# Finding the biaxial strain in the (001) plane that gives Ge2SiN4 (Imma) a wanted density

We want to find the biaxial strain in the (001) plane at which Ge2SiN4 (Imma) attains a density of 5.840 g/cm³, to within 0.010 g/cm³. This is done with a series of calculations using PBE in VASP 6.6.1. The calculations, however, can only be carried out at -3, -2, -1 and 0 %, and at no other settings.

At 0 %, the initial run gives a value of 5.662 g/cm³.

The result up to this point is too low. It is known that stretching a crystal usually lowers its density, so the setting has to be shifted accordingly, and with -1 % the calculation gives 5.731 g/cm³.

A straight line through the last two runs reaches the target at about -2.6 %. The nearest available setting is -3 %, and there the result is 5.873 g/cm³.

Because the target falls between the values found at -3 % and -1 %, we next try -2 %, which gives 5.802 g/cm³.

In the end, no setting qualifies. The target of 5.840 g/cm³ falls between the results for the adjacent settings -3 % and -2 %, and both lie outside the tolerance. The closest result belongs to -3 %, namely 5.873 g/cm³, and linear interpolation between the two indicates that the target would be met at about -2.5 %.

The following table brings together all of these runs and keeps them in the order in which they were made.

| strain (%) | density (g/cm³) |
|---|---|
| 0 | 5.662 |
| -1 | 5.731 |
| -3 | 5.873 |
| -2 | 5.802 |